Using PBEsol in SIESTA, we will calculate the Young's modulus of 8 crystals of the NiAs type one by one until we find one at 198.1 GPa, allowing a deviation of 6.0 GPa.

The table below collects the formation energy for all candidates, known from earlier calculations.

```
candidate  formation energy (eV/atom)
PdTe                          −0.3498
SiGe                           0.2864
TiSi                          −0.4179
AlP                           −0.4083
NbP                           −1.0579
HfSe                          −1.1830
ZrSe                          −1.4240
ZrS                           −1.8368
```

Here a trend helps: among crystals of the NiAs type, a higher formation energy mostly goes with a lower Young's modulus, according to earlier results. This guides which candidate to try next.

1. The first candidate is PdTe, and its Young's modulus comes out as 62.5 GPa.
2. That falls short, so the next candidate is ZrSe, with a lower formation energy of −1.4240 eV/atom. Its result is 200.1 GPa.

That value is close enough to the target of 198.1 GPa, and this crystal is the one the search was after. It took two runs.